On the strain along [100] under uniaxial stress required for a given band gap of Si3SnC4 (Amm2)

For Si3SnC4 (Amm2), the strain along [100] under uniaxial stress is sought at which the band gap equals 1.059 eV within a tolerance of 0.020 eV. The calculations are done with r2SCAN in VASP. Calculations can be carried out only at the following settings: -1.6, -0.8, 0, +0.8 and +1.6 %.

Starting at 0 %, the calculation gives 1.144 eV. This exceeds the target. To learn which way to go, a second run is made at -1.6 %, which gives 0.954 eV. The straight line through the two most recent results meets the target at roughly -0.72 %. At -0.8 %, the nearest setting available, the result is 1.051 eV. The target is thus met within the tolerance, and the search concludes after three runs.

The table below summarises every run described so far, arranged in the order of execution.

```
strain (%),band gap (eV)
0,1.144
-1.6,0.954
-0.8,1.051
```